A screen of crystals of space group R3m that contain oxygen for a chosen minimum direct gap

To find a crystal among 8 crystals of space group R3m that contain oxygen with a minimum direct gap of 2.7 eV to within 0.1 eV, sequential revPBE calculations were carried out in GPAW. The crystal structures had been relaxed with PBEsol before these calculations.

The following table contains the mean atomic mass of all candidates, which was known in advance.

```
candidate,mean atomic mass (u)
BaSr2TiCrO8,41.57
BaSrZr2O6,50.34
BaSrTi2O6,41.67
BaSr2TiWO8,51.71
AlBiO3,56.79
BaTiO3,46.64
BaSrHf2O6,67.79
ZrTiPb2O6,64.95
```

Candidates were chosen according to earlier findings for crystals of space group R3m that contain oxygen, in which a higher mean atomic mass mostly accompanied a larger minimum direct gap.

The calculation for BaSr2TiWO8, the first candidate, yielded 3.5 eV. The value lay above the target, and the search moved to a lower mean atomic mass. The candidate BaSr2TiCrO8, with a mean atomic mass of 41.57 u, gave 1.5 eV. The last two results, joined by a straight line, pointed to a mean atomic mass of about 47.65 u. Among those left, BaTiO3 was closest at 46.64 u, and it gave 2.7 eV. This crystal was accordingly the one sought, and no further candidates were examined after three runs.